Finding the pressure that gives Ti (P6/mmm) a target density

For Ti (P6/mmm), I need the pressure that brings the density to 5.116 g/cm³, within 0.020 g/cm³. The runs use PBEsol in the unnamed plane-wave code. The available settings are 0, 4, 8 and 12 GPa, and nothing in between.

I begin with 0 GPa and get 4.825 g/cm³. I need to correct a value that is too low. Given that pressure raises the density, the setting to try is 4 GPa. It yields 4.980 g/cm³.

From a straight line through the last two runs: about 7.5 GPa. Next run at 8 GPa, the closest I can use. Result: 5.125 g/cm³. This result is within the tolerance, so no further runs are needed.